From a set of 13 crystals of space group P1, a crystal with a longitudinal speed of sound of 7.09 km/s is sought, with a tolerance of 0.10 km/s. The longitudinal speed of sound is computed for one candidate at a time using MACE-MPA-0+D3(BJ) in MACE. The volume per atom of each candidate is known from earlier calculations and is listed below.

```
candidate	volume per atom (Å³)
Sn4S7O	20.552
In2CdSe3S	27.932
Al3Ga2InAs2P4	21.871
Al4Ga2Sb3AsP2	24.371
NaLiY2S4	20.633
AlGa2In3N6	13.160
Hg2GeSnAsP3	24.270
CaAlGa3O7	13.445
YScSiGeO7	12.783
Ge2SnS4O2	21.240
MgZn5Hg2Te4S4	25.532
ZrTiSi2N4O2	14.288
SiGe2SnO8	15.536
```

The selection of candidates is guided by earlier results for crystals of space group P1, in which a larger volume per atom mostly goes with a lower longitudinal speed of sound.

1. The first candidate is CaAlGa3O7, whose longitudinal speed of sound comes out as 6.11 km/s.
2. Being below the target, this result points to a crystal with a smaller volume per atom. YScSiGeO7, whose volume per atom is 12.783 Å³, gives 7.06 km/s.

This crystal is therefore the one sought, and the search ends after two runs.